Calculations with r2SCAN, run in the unnamed code, are used here to find the pressure that brings the c-axis Drude plasma energy of Sc (hcp) to 5.275 eV within 0.020 eV. Here the choice is restricted: a run can be set up at 0, 1.5, 3 and 4.5 GPa, but nowhere else.

To begin with, a calculation at 1.5 GPa yields 5.044 eV. This lies below the target. A second run at 3 GPa is needed to find the direction, and it gives 5.163 eV. Going by a straight line through the last two runs, the target should be near 4.4 GPa. The nearest setting, 4.5 GPa, produces 5.279 eV. Done: 4.5 GPa gives 5.279 eV, which meets the target after three runs.